Adjusting the pressure to reach a target density in CuBSe2 (I-42d)

A value of the pressure is looked for at which the density of CuBSe2 (I-42d) lies within 0.030 g/cm³ of 6.418 g/cm³. The calculations are done in UPET with PET-OMAD-S. For this question, the settings at which runs can be carried out are 0, 3, 6 and 12 GPa, and no others.

First, the calculation is run at 0 GPa, giving 5.829 g/cm³. A value that is too low has been obtained. As pressure raises the density, the next run is made at 6 GPa. This run yields 6.156 g/cm³. A straight line through the last two runs reaches the target at about 10.8 GPa. The nearest setting available is 12 GPa, where 6.431 g/cm³ is obtained. The result is close enough to the target, 6.418 g/cm³, and no further runs are needed. In total, three runs were made.

A complete list of the runs, in the order in which they were made, is given below.

```
pressure (GPa)  density (g/cm³)
0                         5.829
6                         6.156
12                        6.431
```